We want the mean nearest-neighbour distance of NbAl6W (P4/mmm) to equal 2.645 Å, within 0.004 Å. The setting we vary is the pressure. Each run is a rev-vdW-DF2 calculation in CP2K. Keep in mind that only a few settings are available. They are 0, 4, 8, 12 and 16 GPa.

We begin at 0 GPa. The first run gives 2.712 Å. The current value is too high. Here the physics helps, since pressure usually brings the atoms closer together. The next setting is therefore 4 GPa. It gives 2.687 Å. From the last two runs, a linear estimate gives about 10.7 GPa. The nearest available setting is 12 GPa. It yields 2.644 Å. The result is close enough to the target of 2.645 Å. We can stop the search now.

Here are all the runs from this text, one per row, in the order they were made.

| pressure (GPa) | mean nearest-neighbour distance (Å) |
|---|---|
| 0 | 2.712 |
| 4 | 2.687 |
| 12 | 2.644 |